Goal: find the share of Co replaced by Al at which CoCu (R-3m) has a lattice parameter c of 12.531 Å, give or take 0.008 Å. Method: EAM in LAMMPS. For this check, the available settings are 0, 6.25, 12.5 and 25 %, so the answer has to come from one of those.

Run 1 at 0 % comes out at 12.449 Å. The value from the first run is too low, and that run used the end setting of the range. So the only settings worth trying are on the opposite side. With 6.25 % the result is 12.491 Å.

A linear estimate gives about 12.2 %. The closest available setting is 12.5 %, with 12.530 Å. That is within the tolerance, so the search stops here.